### Finding a crystal with a target band gap among crystals of four elements

The task: find, among 12 crystals of four elements, a crystal whose band gap comes within 0.1 eV of 0.7 eV. Quantum ESPRESSO 7.5 computes one candidate after the other with LDA. A prior relaxation with PBEsol fixes the crystal structures used here.

Below, each candidate appears with its known mean atomic mass.

| candidate | mean atomic mass (u) |
|---|---|
| AlInSbP (R3m) | 74 |
| Sc2Al3In3O12 (R3) | 35 |
| Mn3Pd3AsP2 (P-6) | 69 |
| RbLiTa2O6 (Fm-3m) | 55 |
| In2B4P3N3 (Cm) | 34 |
| Mn2NiPdSb2 (R3m) | 86 |
| Li4YVO6 (C2) | 22 |
| In3Au3Sb2N2 (P4mm) | 121 |
| K2SrSb2O7 (I4/mmm) | 43 |
| YSc2Al2N5 (R-3m) | 30 |
| K2NaGaCl6 (Fm-3m) | 38 |
| AlGa2SbP2 (Cm) | 58 |

Among crystals of four elements, a higher mean atomic mass mostly goes with a smaller band gap, according to earlier results. The search uses this to pick its next candidate.

1. For AlInSbP, the first candidate, the calculation returns 0.0 eV.
2. That is too low, so we pick a crystal with a lower mean atomic mass: AlGa2SbP2, with 58 u. It gives 0.7 eV.

That matches the target of 0.7 eV, and the search ends after two runs.